For AlN (rock salt), which thickness of a film with (001) faces gives a minimum direct gap of 2.70 eV within 0.02 eV? Calculations with rVV10 in Quantum ESPRESSO decide. The admissible settings are 4, 6.1, 8.1 and 10.1 Å, and no others.

First run, at 10.1 Å: 3.05 eV. Since the first run already sat at an end of the range and came out too high, every remaining candidate lies on one side of it. Next: 8.1 Å. Result: 2.95 eV.

The last step went the right way but not far enough, so 4 Å, further on, is next. It gives 2.70 eV. This is within the tolerance, and the search ends.